This search examines 14 crystals of space group R3m for a band gap of 0.909 eV, with a tolerance of 0.050 eV. Each candidate is calculated individually with PBE+D3(BJ), using SIESTA. Prior to these calculations, all structures were relaxed with PBEsol.

Known values of the mean atomic mass are listed for each candidate in the table below.

| candidate | mean atomic mass (u) |
|---|---|
| Al8Sb4AsP3 | 54 |
| Hg5Se2S3 | 126 |
| AlBAs2 | 47 |
| AlBP2 | 25 |
| CdHg4Te4Se | 150 |
| Al8Sb4As3P | 60 |
| AlBN2 | 16 |
| Ga4Sb2AsP | 79 |
| Al5Sb4As | 70 |
| Al2Ga3Sb2As3 | 73 |
| Al2SbP | 52 |
| Al4Sb2AsP | 57 |
| Ga5As2P3 | 59 |
| Al2GaIn2N5 | 42 |

In earlier results for crystals of space group R3m, the crystals with a higher mean atomic mass mostly have a smaller band gap. The search makes use of this.

For Al8Sb4AsP3, the first candidate, the band gap comes out as 0.446 eV.

The value is below the target. A lower mean atomic mass is therefore sought, and Al2GaIn2N5 (42 u) is calculated next, giving 0.879 eV.

The search among the crystals is therefore complete, with this crystal meeting the target of 0.909 eV.